# Finding the biaxial strain in the (110) plane that gives Ge (diamond) a chosen maximum zone-centre phonon frequency without LO shift

The question here is at which biaxial strain in the (110) plane the maximum zone-centre phonon frequency without LO shift of Ge (diamond) reaches 343.26 cm⁻¹, within 1.00 cm⁻¹. I answered it with Tersoff calculations in LAMMPS. Results can be computed for -1.5, 0, +1.5 and +3 %, but not for any other setting.

The first calculation is at +3 %. The result is 321.53 cm⁻¹. The first result, taken at the outermost setting, was under the target. The search can only move one way from there, so +1.5 % followed, giving 326.18 cm⁻¹. The last change helped, but the target is still not met. The next setting, -1.5 %, goes further in the same direction. It gives 343.40 cm⁻¹. The target of 343.26 cm⁻¹ is met within the tolerance. The search took three runs. An interpolation between the runs gives about -1.48 % for exactly 343.26 cm⁻¹.